### Exercise: the pressure that gives AlNi (CsCl type) a chosen mean nearest-neighbour distance

Exercise: at which pressure does the mean nearest-neighbour distance of AlNi (CsCl type) reach 2.477 Å, within 0.001 Å? Calculations with PBE in VASP 6.6.1 answer this. The search is restricted to 0, 1.5, 3 and 6 GPa, since no other settings can be run.

Start at 1.5 GPa: the result is 2.498 Å. Because pressure usually brings the atoms closer together, a result that is too high calls for 6 GPa next. It gives 2.477 Å. Close enough to 2.477 Å, within the tolerance. Done.